**Finding the strain along [100] under uniaxial stress at which Ba2RuSnO6 (P4/mmm) attains a target transverse strain**

To find the strain along [100] under uniaxial stress that gives Ba2RuSnO6 (P4/mmm) a transverse strain of 0.461 % within 0.050 %, I ran a series of PBE calculations with GPAW. I could run the calculations only at the following settings: -2, -1, +1 and +2 %.

The first run, at −1 %, gave 0.233 %. It is known that a crystal that is stretched in one direction usually shrinks across it. Because the current value was too low, this pointed to −2 % as the next setting, and the run there gave 0.477 %. This falls within the tolerance, and the search was complete. Between the runs, the value of 0.461 % would be met exactly at roughly −1.93 %.